Finding the biaxial strain in its plane that gives Sb4Se3S3 (single layer) a chosen band gap

Aim of this experiment: find the biaxial strain in its plane that brings the band gap of Sb4Se3S3 (single layer) to 0.843 eV (tolerance 0.007 eV). Method: LDA, as implemented in GPAW 26.7.0. Structural relaxation was done beforehand, with PBE. In this protocol, the allowed settings are fixed to -1, 0, +1 and +2 %. Intermediate settings cannot be run.

The starting point is 0 %, with a result of 0.954 eV.

This is too high, and one point alone does not tell us which way to move. The second run, at -1 %, gives 0.986 eV.

The last step took us further from the target. Going to the other side, at +1 %, gives 0.903 eV.

A straight line through the last two runs reaches the target at about +2.4 %. The nearest available setting is +2 %, which gives 0.839 eV.

With this, the target of 0.843 eV is met within the tolerance, and the search stops.